## Selecting among crystals of four elements by density

Goal: a density of 6.5 g/cm³, within 0.2 g/cm³, among 14 crystals of four elements. Candidates are calculated singly with PBE in SIESTA. Known values of the mean atomic mass for the candidates are listed here.

```
candidate  structure  mean atomic mass (u)
AlInNiCu      I4/mmm                 66.01
ScTiBi2O6         R3                 60.68
TaNbO4F2        Pmma                 46.98
HfTaNbN3        P3m1                 82.39
BaCaSeO       P4/mmm                 68.09
LaGa2FePt      I-4m2                105.86
AlTlAsP         P3m1                 84.31
SrTi2SnO6      Fm-3m                 39.81
Y2Sc2InN5       C2/m                 45.26
HfNbSiC       P4/mmm                 77.87
AlGaCu2S4        I-4                 44.00
MgMoPb2O6       I4/m                 63.06
Ta2AsPO10         C2                 44.84
Sr2AlBiO6     P4/mmm                 50.72
```

Among crystals of four elements, a higher mean atomic mass mostly goes with a higher density, as earlier results show. The search uses this to pick candidates. Starting with BaCaSeO, the density comes out as 4.4 g/cm³. Too low, so we move to a higher mean atomic mass. For AlTlAsP, with 84.31 u, the result is 5.4 g/cm³. A straight line through the last two points reaches the target at a mean atomic mass near 102.15 u. Closest among the rest is LaGa2FePt, with 105.86 u, giving 9.0 g/cm³. The search ends without a match. From the results so far and the rule that guided the search, the wanted crystal should have a mean atomic mass between 84.31 u and 105.86 u. None of the untried candidates falls in that range. The closest result is that of AlTlAsP, with 5.4 g/cm³.